## Dependence of the band gap of Al2GaAs2P (P3m1) on biaxial strain in the (0001) plane

For Al2GaAs2P (P3m1), the biaxial strain in the (0001) plane is varied until the band gap is within 0.030 eV of 1.886 eV. All runs use G0W0@PBE in VASP 6.6.1. Input structures: relaxed with PBE. The permitted settings are 0, +0.75, +1.5 and +2.25 %. No other values can be requested.

The search starts at +2.25 %, which gives 1.330 eV.

Result of the first run, at an extreme setting: too low. Settings on one side are therefore excluded, and +0.75 % is run next. It gives 1.684 eV.

A straight line through the last two runs reaches the target at about -0.11 %. The nearest available setting is 0 %, which gives 1.873 eV.

That lies within the tolerance, so no further runs are made.